Exercise: at which strain along [0001] under uniaxial stress does the mean nearest-neighbour distance of GaAlAs2 (R3m) reach 2.4218 Å, within 0.0008 Å? Calculations with GFN1-xTB in tblite answer this. Only the settings -2.25, -1.5, -0.75 and 0 % can be used for runs.

At 0 %, the first run gives 2.4383 Å. With the value too high and given that stretching a crystal usually moves its atoms apart, the search moves to -0.75 %. Result: 2.4333 Å. The last two runs, joined by a straight line, meet the target at about -2.48 %. At -2.25 %, the nearest setting, the result is 2.4215 Å. This lies within the tolerance, so the search ends after three runs.